This entry seeks the pressure at which NiAu3 (Cu3Au type) has a maximum zone-centre phonon frequency without LO shift of 182.4 cm⁻¹. A deviation of 1.0 cm⁻¹ is accepted. The runs use PBE in VASP 6.6.1. Only the settings 0, 2, 4, 6 and 8 GPa are available for runs.

Starting at 0 GPa gives a value of 160.8 cm⁻¹. The first setting tried was the outermost one available. The value it produced was too low. Only one direction is left open. The next run uses 4 GPa and returns 172.4 cm⁻¹. By a linear estimate, the target lies near 7.4 GPa. The next run uses 8 GPa, which is nearest. It gives 182.8 cm⁻¹. This is close enough to the target. No further runs are needed.